**Looking through crystals that contain silicon for a given formation energy**

The aim is to find, among 16 crystals that contain silicon, a crystal whose formation energy is −0.66 eV/atom within 0.10 eV/atom. We calculate one candidate after another, using PBE+U in VASP. The mean atomic mass needs no new calculation. The values for all candidates are these:

| candidate | structure | mean atomic mass (u) |
|---|---|---|
| Gd2Ga6Au2Si3 | I4mm | 93 |
| K4MnSi2O7 | P-1 | 27 |
| Gd4Pt7Si2 | Pbam | 158 |
| SrEu9Si6 | I4/m | 101 |
| Eu3Co4Si4 | Immm | 73 |
| Li2NdEuSi3 | Cmcm | 56 |
| Eu5Si2Bi2 | Cmce | 137 |
| MgCr2Si2O8 | P-3c1 | 24 |
| NaGdSi2O6 | P-1 | 33 |
| CsCoSi3O8 | C2 | 31 |
| GdNiSi | P2_1/c | 81 |
| Ni2SiO5 | Cmc2_1 | 28 |
| Li2FeSiO4 | Pmn2_1 | 20 |
| Eu3Ga4Si6 | P-3m1 | 69 |
| EuAu4Si2 | P4_2/mmc | 142 |
| Eu2Ru3Si3Ge2 | Ibam | 84 |

Among crystals that contain silicon, a higher mean atomic mass has mostly gone together with a higher formation energy in earlier results. This helps us decide which candidate to try.

Our first choice is Gd2Ga6Au2Si3. Its formation energy is −0.31 eV/atom. The result is above the target, so we pick a crystal with a lower mean atomic mass. GdNiSi, at 81 u, gives −0.75 eV/atom. Its value matches the target of −0.66 eV/atom within the tolerance, so this is the crystal the search was meant to find.